Picking a crystal with a set mean nearest-neighbour distance from crystals that contain germanium

This brief searches 13 crystals that contain germanium for one whose mean nearest-neighbour distance is 1.94 Å, to within 0.03 Å. Each candidate is calculated in turn with optB88-vdW, using SIESTA.

The candidates and their known values of the mean atomic mass are given below.

| candidate | structure | mean atomic mass (u) |
|---|---|---|
| Ge2BiSb3S8 | C222 | 69.7 |
| GeSiC2 | P-6m2 | 31.2 |
| Ga2Ge2Se5 | P-3m1 | 75.5 |
| ZrGeCl6 | P-31m | 47.1 |
| Si2Ge3C3 | R3m | 38.8 |
| Si5Ge7 | C2 | 54.1 |
| Ni2GeP | P-6m2 | 55.2 |
| NiPd3Si3Ge | Pm | 66.9 |
| Ge3SnS4 | Pm | 58.1 |
| GeBiSbSe4 | Cm | 102.8 |
| GeSnSe2 | Cmc2_1 | 87.3 |
| PdPtGe2 | P2_1/c | 111.7 |
| NaAlGe | P4/nmm | 40.9 |

Among crystals that contain germanium, a higher mean atomic mass mostly goes with a larger mean nearest-neighbour distance, according to earlier results. The search uses this to choose the next candidate. The first candidate is ZrGeCl6, and its mean nearest-neighbour distance comes out as 2.52 Å. Too high. A lower mean atomic mass should help, so Si2Ge3C3 (38.8 u) comes next and yields 2.05 Å. To bring the value down, the search moves to a lower mean atomic mass. With 31.2 u, GeSiC2 is chosen, and it gives 1.85 Å. The search ends here without a match. From the results so far and the rule that guided the search, the wanted crystal should have a mean atomic mass between 31.2 u and 38.8 u, but none of the untried candidates falls in that range. The closest result came from GeSiC2, at 1.85 Å.